Screening crystals of space group P4/mmm for a desired formation energy

Calculations with PBEsol in Quantum ESPRESSO 7.5 are used to find, among 11 crystals of space group P4/mmm, a crystal with a formation energy of -1.4136 eV/atom, within 0.1000 eV/atom. The candidates are treated one at a time. For each candidate, the mean nearest-neighbour distance has been determined in previous calculations, as summarised in the table below.

```
candidate  mean nearest-neighbour distance (Å)
HgSnTeSe                                2.9453
TiNb2Al                                 2.7964
HfMoSi4                                 2.6258
Sr2NbRuO6                               2.1142
MgZr2BrN3                               2.2414
Nb2Cu                                   2.5725
Ca2MgAsN                                2.4156
ScCd2AsO6                               2.0213
K2ClF                                   2.9473
La2VAlO6                                2.0498
Rb2BaZnF6                               2.3463
```

In selecting candidates, use is made of the observation, based on earlier results for crystals of space group P4/mmm, that a larger mean nearest-neighbour distance is mostly associated with a higher formation energy.

Starting with Nb2Cu, the calculated formation energy is 0.6531 eV/atom.

This value is too high, so a crystal with a smaller mean nearest-neighbour distance is considered next: ScCd2AsO6, whose mean nearest-neighbour distance is 2.0213 Å. It gives -1.4555 eV/atom.

As this value is within the tolerance of the target, the search is concluded, and this crystal is the one sought.